There are 9 vanadium-doped crystals that contain carbon to choose from, and the one wanted has a substitution energy of 1.8 eV, to within 0.1 eV. Its substitution energy is found by calculations with PBE in the unnamed code, done for one candidate after another.

The following table shows the distance to the site's neighbours of the candidates, which is known from earlier calculations.

| candidate | crystal structure | defect | mean distance to neighbours (Å) |
|---|---|---|---|
| TaNbC2 | P-6m2 | V-doped, cell of 32 atoms | 2.095 |
| HfTi3C2N2 | Pm | V-doped, cell of 32 atoms | 2.136 |
| Ta2NbC3 | P-3m1 | V-doped, cell of 24 atoms | 2.202 |
| Si3Ge4Sn2C | Imm2 | V-doped, cell of 30 atoms | 2.435 |
| ZrHf3C4 | Pmmm | V-doped, cell of 32 atoms | 2.248 |
| TaNb3C3 | R3m | V-doped, cell of 28 atoms | 2.028 |
| Hf5NbCN5 | P3m1 | V-doped, cell of 36 atoms | 2.265 |
| HfTa2C3 | Immm | V-doped, cell of 30 atoms | 2.229 |
| Ti3Ta3Si2C4 | P3m1 | V-doped, cell of 48 atoms | 2.188 |

Earlier results for vanadium-doped crystals that contain carbon show that those with a larger distance to the site's neighbours mostly also have a higher substitution energy. This was used to guide the choice of candidates.

1. The search starts with V-doped Ti3Ta3Si2C4, which gives 0.6 eV.
2. The value is too low. The next choice is therefore V-doped Si3Ge4Sn2C, which has a larger distance to the site's neighbours of 2.435 Å, and its result is 1.8 eV.

The result is within the tolerance, which means this crystal is the answer, found after two runs.